Finding the biaxial strain in the (100) plane that gives HfPtS4 (P2/m) a chosen in-plane stress

We want to know at which biaxial strain in the (100) plane the in-plane stress of HfPtS4 (P2/m) reaches -1.67 GPa, within 0.30 GPa. We answer this with PBE+D3(BJ) calculations in VASP. Runs are available at -2, -1, +1 and +2 % and at no other settings.

We begin at +2 % and obtain 2.81 GPa. The value obtained so far is too high. Since more stretching needs more tensile stress, the next run uses +1 %, which gives 1.44 GPa. At -1 %, the available setting closest to the linear estimate of -1.3 % from the last two runs, the result is -1.53 GPa. That is within the tolerance, and the search stops here, after three runs in total.

The following table gathers the runs described above, kept in the order in which they were done.

| strain (%) | in-plane stress (GPa) |
|---|---|
| 2 | 2.81 |
| 1 | 1.44 |
| -1 | -1.53 |